This problem asks for the strain along [110] under uniaxial stress that brings the mean nearest-neighbour distance of Sn (diamond) to 2.8152 Å, within 0.0010 Å. Each run is an r2SCAN calculation in GPAW 26.7.0. Only the settings -3, -2, -1 and 0 % are available for the runs.

The initial calculation at 0 % yields 2.8374 Å. The current value is too high. It is known that stretching a crystal usually moves its atoms apart, so the search continues with -2 %, which yields 2.8218 Å. Taking the last two runs and assuming a straight line, the target is expected near -2.8 %. The nearest possible setting is -3 %, and it gives 2.8159 Å. The target is thus met within the tolerance, and the search concludes after three runs.